**Tuning the density of HfVO4 (Pc) by biaxial strain in the (010) plane**

The aim is the biaxial strain in the (010) plane at which HfVO4 (Pc) has a density of 7.290 g/cm³, within 0.009 g/cm³. Runs with SevenNet-0 in SevenNet are used to find it. Runs are available only at -1.5, -0.75, 0, +0.75 and +1.5 %.

Starting at −0.75 % gives a value of 7.423 g/cm³.

So far the value was too high. The next setting, +0.75 %, lies on the side indicated by the fact that stretching a crystal usually lowers its density. Its result was 7.330 g/cm³.

A straight line through the last two runs reaches the target at about +1.40 %. The nearest available setting, +1.5 %, gives 7.285 g/cm³.

This meets the target of 7.290 g/cm³ within the tolerance, and the search stops after three runs.